Calculations with PBE in VASP locate the pressure at which the lattice parameter a of Mg3PbS4 (R3m) comes to 3.9809 Å, accepting a deviation of 0.0050 Å. We compute this quantity only at 0, 1, 2, 3 and 4 GPa.

At 0 GPa, the calculation yields 4.0871 Å. Because pressure usually shortens the lattice parameters and the present value is too high, we choose 2 GPa as the next setting. It gives 4.0293 Å. From a linear estimate, the target lies at about 3.7 GPa. The nearest setting we can use is 4 GPa, and it yields 3.9782 Å. With this value inside the tolerance around the target of 3.9809 Å, the search concludes.

For reference, the table below gives each run in chronological order.

```
pressure (GPa)   a (Å)
0               4.0871
2               4.0293
4               3.9782
```